We look for a crystal among 10 crystals of space group Fmm2 with a mean nearest-neighbour distance of 2.21 Å. A deviation of up to 0.04 Å is accepted. Each candidate is calculated separately with VASP 6.6.1 at the rev-vdW-DF2 level.

We list the mean atomic mass of each candidate, which is already known.

<table>
<tr><th>candidate</th><th>mean atomic mass (u)</th></tr>
<tr><td>Sn8SeS7</td><td>78.32</td></tr>
<tr><td>InB2As3</td><td>60.20</td></tr>
<tr><td>Cd3Sn5S8</td><td>74.20</td></tr>
<tr><td>Al2B3N5</td><td>15.64</td></tr>
<tr><td>AlB2Sb3</td><td>68.98</td></tr>
<tr><td>CuSn3O4</td><td>60.46</td></tr>
<tr><td>Cr3InCl4O4</td><td>39.72</td></tr>
<tr><td>Cd3Sn5Se8</td><td>97.66</td></tr>
<tr><td>Cd3Sn5O8</td><td>66.17</td></tr>
<tr><td>B8PN7</td><td>13.47</td></tr>
</table>

In earlier results for crystals of space group Fmm2, candidates whose mean atomic mass is higher mostly have a mean nearest-neighbour distance that is larger. We rely on this when choosing. We start with Al2B3N5. The result is 1.52 Å. Since the value is too low, we look for a higher mean atomic mass. InB2As3 has 60.20 u. It gives 2.06 Å. A straight line through the last two points hits the target near a mean atomic mass of 72.58 u. The best remaining match is Cd3Sn5S8, at 74.20 u. Its result is 2.64 Å. A straight line through the last two results puts the target at a mean atomic mass of about 63.82 u. Of the remaining candidates, Cd3Sn5O8 comes nearest (66.17 u). It gives 2.19 Å. The result is close enough to the target. So this crystal is the one we wanted.